**Finding the biaxial strain in the (001) plane that gives NiCu3 (C2/m) a chosen density**

Suppose we need the density of NiCu3 (C2/m) to be 9.23 g/cm³, within 0.01 g/cm³. We find the biaxial strain in the (001) plane that achieves this by calculating with PBEsol in VASP 6.6.1 at one setting after another. Only a fixed set of settings is available for the runs, namely 0, +0.75, +1.5 and +2.25 %.

To start, we try 0 %, which gives 9.37 g/cm³.

The result so far is too high. Since stretching a crystal usually lowers its density, the next setting should lie on the side that corrects this, so we ran +0.75 %, which gave 9.32 g/cm³.

Drawing a straight line through the last two results, we expect the target near +2.10 %. We take the closest setting we can, +2.25 %, and get 9.22 g/cm³.

This result meets the target within the tolerance, so we stopped the search at this point.